This memo reports a search among 11 crystals that contain aluminium for one with a volume per atom of 15.24 Å³, to within 0.50 Å³. Candidates are calculated one after another with r2SCAN using VASP. Already available for all candidates is the mean atomic mass, shown below.

| candidate | mean atomic mass (u) |
|---|---|
| HfAl2O5 (Cmcm) | 39.06 |
| AlGa3In2N6 (P3m1) | 45.82 |
| La3AlO6 (Cmc2_1) | 53.97 |
| Ba3Al3Si2Ge (R32) | 69.08 |
| AlGa2InAs4 (P-4m2) | 72.62 |
| TaAl2 (Cmmm) | 78.30 |
| Al4Cu4Te3SeS4 (P1) | 59.51 |
| Al4Sb3P (Cmmm) | 63.02 |
| AlGaPN (Pmn2_1) | 35.42 |
| SrAlSnH (P3m1) | 58.58 |
| Al3In3Sb4N2 (P3m1) | 78.37 |

As earlier results for crystals that contain aluminium show, a higher mean atomic mass usually means a larger volume per atom. Candidates are chosen with this in mind.

First up is Al4Sb3P, at 20.33 Å³. The value is above target. A lower mean atomic mass should help, so AlGa3In2N6 (mean atomic mass 45.82 u) was run next and gives 12.61 Å³. Linear estimate from the last two results: a mean atomic mass of about 51.68 u. The closest candidate left is La3AlO6, at 53.97 u, which yields 15.51 Å³. That matches the target of 15.24 Å³, and the search ends after three runs.